Calculations with PET-MAD-S 1.6 in UPET 0.3.1 were used to locate the biaxial strain in the (001) plane at which the density of HfTi3Si4 (Pmmm) came to 6.004 g/cm³, within 0.008 g/cm³. Only the settings -1, -0.5, 0, +0.5 and +1 % were available for the calculations.

The starting point was 0 %, with a result of 5.921 g/cm³. The value obtained so far was too low. Since stretching a crystal usually lowers its density, the search moved to -1 %, which gave 6.006 g/cm³. With this value within the tolerance, the search ended. Exactly 6.004 g/cm³ would be reached at about -0.976 %, as estimated by interpolation between the runs.